Calculations with PBE in GPAW 26.7.0 determine the share of Sc replaced by Zr at which the lattice parameter a of ScN (rock salt) comes to 4.512 Å, within 0.003 Å. The available settings are limited to 0, 12.5, 50, 75 and 100 %.

At 0 %, the first result is 4.506 Å. With the extreme setting, the first result was too low. The search therefore continued on the one remaining side with 50 %, which gave 4.542 Å.

A linear estimate points to roughly 8 %, so the next run is at the nearest setting, 12.5 %. It gives 4.513 Å. This meets the target of 4.512 Å within the tolerance, and the search stops after three runs.